We want the mean nearest-neighbour distance of ZnO (wurtzite) at 1.9634 Å, within 0.0020 Å, and need the biaxial strain in the (0001) plane that gets us there. Method: LDA, program: CP2K. The available settings are limited to 0, +1.5, +3 and +4.5 %, and the answer must be sought among these.

Run 1 at 0 % gives 1.9547 Å. With the value too low and knowing that stretching a crystal usually moves its atoms apart, we step over to +1.5 %. That run gives 1.9646 Å. Close enough to 1.9634 Å, so we're done.